Our goal is a crystal with a change in volume per atom of 2.963 %, within 0.200 %, among 9 point defects in crystals that contain cadmium. With PBE in VASP, we calculate one candidate at a time until we find one.

Earlier calculations already give the distance to the site's neighbours for each candidate, as listed in the following table.

```
candidate,crystal structure,defect,mean distance to neighbours (Å)
CdTe,wurtzite,"25% Bi, −3% biaxial strain in the (0001) plane",2.96
Cd2TeSe,R3m,"I-doped, cell of 28 atoms",3.13
Zn5CdO6,P3m1,"Li-doped, cell of 36 atoms",2.03
ZnCdHgTe3,P3m1,"Al-doped, cell of 24 atoms",2.69
Zn3CdS4,P3m1,"As-doped, cell of 32 atoms",2.53
MgZn3CdSe5,R3m,20% N,2.39
Cs2CdPbCl6,P4/mmm,"S-doped, cell of 40 atoms",2.65
Cd,hcp,"2.78% Ag, +2% biaxial strain in the (0001) plane",3.18
LiCd,WC type,"Mg-doped, cell of 36 atoms",3.06
```

Since earlier results for point defects in crystals that contain cadmium show that those with a larger distance to the site's neighbours mostly have a larger change in volume per atom, we let the distance to the site's neighbours guide our choice.

The calculation for Al-doped ZnCdHgTe3, our first candidate, yields -0.259 %.

Since we are below the target, the next candidate should have a larger distance to the site's neighbours. We choose Mg-doped LiCd, whose distance to the site's neighbours is 3.06 Å, and get -0.147 %.

That falls short of the target, so we move to Cd with 2.78% Ag, which has a larger distance to the site's neighbours of 3.18 Å. The calculation gives 3.089 %.

The search among the crystals is complete, since this one meets the target of 2.963 %.